Runs with PBEsol in VASP 6.6.1 determine at which share of Rb replaced by Cs the mean nearest-neighbour distance of Rb (bcc) comes to 5.06 Å, within 0.02 Å. Only the settings 0, 25, 50, 75 and 100 % are accessible to the calculations.

We start at 0 % and obtain 4.82 Å. With the value of the first run too low at the extreme setting, the search can proceed in one direction only. It continues with 50 %, giving 5.00 Å.

Fitting a straight line to the last two runs puts the target near 67 %. At 75 %, the nearest available setting, the result is 5.09 Å. The target of 5.06 Å lies between the results for 50 % and 75 %, which are neighbouring settings, yet neither result is within tolerance. The search ends without a match. The nearest result, 5.09 Å, comes from 75 %. Linear interpolation places the target at about 67 %.